Target: mean nearest-neighbour distance of 2.6833 Å for InAs (zinc blende), within 0.0010 Å. Setting to vary: biaxial strain in the (110) plane. Calculations with PBE in GPAW 26.7.0. We can compute at 0, +1, +2 and +3 % and at no other settings.

First calculation at 0 % gives 2.6732 Å. So far the value is too low. We know that stretching a crystal usually moves its atoms apart. That points to +2 %, which gives 2.6866 Å. Target lies between the results at 0 % and +2 %. Next: +1 %, in between. It gives 2.6798 Å. +1 % and +2 % are neighbours, and the target of 2.6833 Å falls between their results. Neither is close enough. The search ends without a match. Best is +2 %, at 2.6866 Å. Linear interpolation gives about +1.5 % for the target.